## Selection of crystals that contain tellurium by effective hole mass

This search looked among 12 crystals that contain tellurium for one with an effective hole mass of 0.179 mₑ, within 0.020 mₑ. Candidates were calculated one after another using PBEsol in FLEUR. Before these calculations, all structures were relaxed with PBE. The table below lists the minimum direct gap of the candidates, taken from earlier calculations.

| candidate | structure | minimum direct gap (eV) |
|---|---|---|
| Pb4Te2SeS | Pmm2 | 0.4 |
| PbTe | rock salt | 0.8 |
| ZnCdTe2 | R3m | 0.5 |
| KInTe2 | I4/mcm | 1.1 |
| CdTe | zinc blende | 0.5 |
| CdPbTe2 | P3m1 | 1.2 |
| LiInTe2 | I4/mcm | 0.6 |
| Zn2TeSe | P3m1 | 0.4 |
| NaAgTe | P4/nmm | 0.3 |
| MgTe | wurtzite | 2.3 |
| Zn2CdTe3 | P3m1 | 0.6 |
| NaCuTe | P4/nmm | 0.5 |

Candidates were chosen using a trend seen in earlier results for crystals that contain tellurium, where a larger minimum direct gap mostly came with a larger effective hole mass. The first calculation, for LiInTe2, gave an effective hole mass of 0.435 mₑ. The value exceeded the target, so the search moved to a smaller minimum direct gap, taking NaAgTe (0.3 eV). It gave 0.147 mₑ. Since the value was too low, Zn2TeSe was calculated next, as its minimum direct gap of 0.4 eV was larger. The result was 0.172 mₑ. The value was within the tolerance, so this crystal was taken as the result of the search.